The question addressed is which biaxial strain in the (0001) plane gives BAs (P6_3/mmc) a density of 3.99 g/cm³ to within 0.01 g/cm³. The answer comes from a series of rev-vdW-DF2 calculations in VASP. Runs are possible only at the following settings: -1, -0.5, 0, +0.5 and +1 %.

The initial run is made at 0 % and returns 3.91 g/cm³. It is known that stretching a crystal usually lowers its density. With the value so far too low, the workflow continues on the side this indicates and calculates −1 %, which yields 3.99 g/cm³. With this, the target of 3.99 g/cm³ is met within the tolerance, and no further runs are needed.